For SiSnC2 (R3m), which biaxial strain in the (0001) plane gives a maximum zone-centre phonon frequency without LO shift of 790 cm⁻¹, within 1 cm⁻¹? I find out by running PBEsol calculations in GPAW 26.7.0. For this exercise, runs are possible at 0, +0.8, +1.6 and +2.4 % only.

My first run, at 0 %, gives 807 cm⁻¹. Because the first setting was already the last one available in its direction, a value that is too high leaves me with one side to search. I pick +0.8 % and obtain 801 cm⁻¹. The linear estimate from the last two runs is about +2.27 %. I use +2.4 %, the nearest available setting, which gives 790 cm⁻¹. Close enough: the search finishes here, after three runs in total.

The following table gathers the runs described above, listed in the order I ran them.

```
strain (%)  max. phonon at Γ, no LO shift (cm⁻¹)
0                                            807
0.8                                          801
2.4                                          790
```